We looked among 12 crystals that contain cadmium for one whose formation energy came to −1.08 eV/atom, within 0.05 eV/atom, calculating one candidate after another with PBE in SIESTA.

Below are the candidates together with their mean nearest-neighbour distance, as found in earlier calculations.

| candidate | mean nearest-neighbour distance (Å) |
|---|---|
| CdTe (zinc blende) | 2.870 |
| ZnCdHg4Te4S2 (P3m1) | 2.725 |
| Zn3CdHg2S6 (P1) | 2.426 |
| CdIrO3 (Cmcm) | 2.083 |
| Rb2Cd8AsP5 (P2/m) | 2.745 |
| Rb2HfCdS4 (P-6m2) | 2.657 |
| CdRh2Ge3 (Fmm2) | 2.657 |
| CdPtF6 (R-3) | 2.004 |
| MgCdNF (P3m1) | 2.089 |
| Zn3CdO4 (Pm) | 2.018 |
| Cd2PCl (P3m1) | 2.570 |
| MgCdCu4Si2Se8 (Pm) | 2.399 |

For crystals that contain cadmium, earlier results suggested that a larger mean nearest-neighbour distance usually meant a higher formation energy, so the search followed that lead.

The calculation for CdTe, the first candidate, gave −0.35 eV/atom.

The value was too high, pointing to a smaller mean nearest-neighbour distance. The next candidate, MgCdCu4Si2Se8 with 2.399 Å, gave −0.40 eV/atom.

With the result too high, the next pick was CdPtF6, whose mean nearest-neighbour distance was smaller at 2.004 Å. It gave −1.86 eV/atom.

The value was too low, pointing to a larger mean nearest-neighbour distance. The next candidate, MgCdNF with 2.089 Å, gave −1.05 eV/atom.

This was the crystal in question, since its value lay within the tolerance of the target.